The question here is which of 10 crystals of space group Cm has a mean nearest-neighbour distance of 2.28 Å, within 0.02 Å. I calculated the mean nearest-neighbour distance for one candidate at a time with PBEsol in the unnamed code. The mean atomic mass of each candidate is already known and is listed below.

| candidate | mean atomic mass (u) |
|---|---|
| YSc2In2N5 | 47.85 |
| AlGa3Sb4 | 90.40 |
| NiPd2Ir5Si8 | 91.08 |
| AlGa3AsP3 | 50.50 |
| Ta5VN6 | 86.64 |
| HfSiGeN4 | 47.89 |
| Ga2In2Sb3P | 95.67 |
| Zr4Hf4C3N5 | 74.06 |
| W3Mo2N5 | 81.35 |
| B4As3P | 37.37 |

Earlier results show a tendency among crystals of space group Cm: a higher mean atomic mass mostly goes with a larger mean nearest-neighbour distance. This served as a guide for the choice.

A first calculation for Ga2In2Sb3P gave 2.55 Å. As the result was above the target, the next candidate needed a lower mean atomic mass. Zr4Hf4C3N5, with 74.06 u, gave 2.27 Å. This crystal is the one that was sought, and the search ended after two runs.